## Which of the crystals of four elements has the wanted formation energy

Here is how I searched 11 crystals of four elements for a formation energy of -3.63 eV/atom, within 0.10 eV/atom. The runs used r2SCAN in VASP, one candidate at a time. Here is the mean nearest-neighbour distance of each candidate from earlier calculations.

```
candidate    structure  mean nearest-neighbour distance (Å)
AlSbAsP            R3m                               2.5031
HfTiTa2Si8          Cm                               2.5093
Ba2LaNbO6       P4/mmm                               2.2774
SiSn3Se7S           P1                               2.4013
Cs3CdPb2F9       P-3m1                               2.5071
MnCr3Co4Ge4       C2/m                               2.4441
Ag4SiGeS6           P1                               2.2673
La2MgTlAg4      P4/mmm                               3.1123
Al2CuPSe2        I-4m2                               2.3880
Al2GaInP4           Cm                               2.3795
Ba3CaZr4O12      P-42m                               2.2218
```

For crystals of four elements, earlier results show a clear trend. A larger mean nearest-neighbour distance usually means a higher formation energy. So I picked candidates with that in mind. The first candidate was AlSbAsP. Its formation energy came out at -0.13 eV/atom. That is too high, so I picked a crystal with a smaller mean nearest-neighbour distance: Ba3CaZr4O12, at 2.2218 Å. It gave -3.61 eV/atom. This one fits, so I stopped here.